**Setting the density of states near the Fermi level of MoGe2 (I4/mmm) by adjusting the thickness of a film with (001) faces**

Using PBE as run in PySCF, calculations are performed for MoGe2 (I4/mmm) at several values of the thickness of a film with (001) faces until its density of states near the Fermi level lies within 0.030 states/eV per atom of 0.627 states/eV per atom. The crystal structures were not relaxed with the method used for the properties but, in a preceding step, with PBEsol. Only the settings 4.1, 8.2, 12.3 and 16.4 Å are available for the runs.

The search begins at 16.4 Å, where the result is 0.494 states/eV per atom. With the first run at an extreme setting and its value too low, all remaining choices lay on one side. Of these, 8.2 Å was taken next. Its result was 0.687 states/eV per atom. Since the results at 8.2 Å and 16.4 Å bracket the target, a setting between them, 12.3 Å, is tried next and gives 0.621 states/eV per atom. The value now agrees with the target of 0.627 states/eV per atom within the tolerance, and the search is complete after three runs.